## A target bulk modulus among crystals that contain carbon

Target: a bulk modulus of 129 GPa, with a tolerance of 7 GPa, from a pool of 17 crystals that contain carbon. We calculate candidates one by one with PET-MAD-S 1.6 in UPET 0.3.1.

For each candidate, the formation energy is already known from earlier calculations, as listed here.

\begin{tabular}{lrr}
\hline
candidate & structure & formation energy (eV/atom) \\
\hline
Hf2Ti2CN3 & Cm & -1.77 \\
Zr3HfNbC3N2 & Imm2 & -1.38 \\
TaNbTeC & Imm2 & -0.08 \\
Si6Ge5C & P31m & 0.09 \\
Si2Ge2PbC & P3m1 & 0.35 \\
TaNb2C3 & Immm & -0.71 \\
TaVC2 & P-6 & -0.15 \\
GePbC2 & P3m1 & 1.06 \\
Hf2NbCN2 & Immm & -1.50 \\
ZrNb3WC5 & R3m & -0.60 \\
LaRuC & P4/nmm & -0.09 \\
GeSn4C & Cm & 0.42 \\
TiNbCN & Cm & -1.26 \\
Ta3NbC4 & Cmmm & -0.73 \\
TaSi3Ge3C & Cm & 0.36 \\
ZrWC & Pm & 0.05 \\
Nb6C2N & P312 & -0.75 \\
\hline
\end{tabular}

We can use what is known for crystals that contain carbon. In earlier results, those with a higher formation energy mostly had a lower bulk modulus, so that is how we pick.

The first candidate is Zr3HfNbC3N2, and its bulk modulus comes out as 234 GPa. That is too high, so the next pick has a higher formation energy: TaVC2, at -0.15 eV/atom. It gives 242 GPa. That run for TaVC2 moved away from the target. Formation energy does not settle it by itself, and we carry on. Since that is too high, we choose GePbC2, with a higher formation energy of 1.06 eV/atom, and obtain 131 GPa. This is the crystal we were after, found after three runs.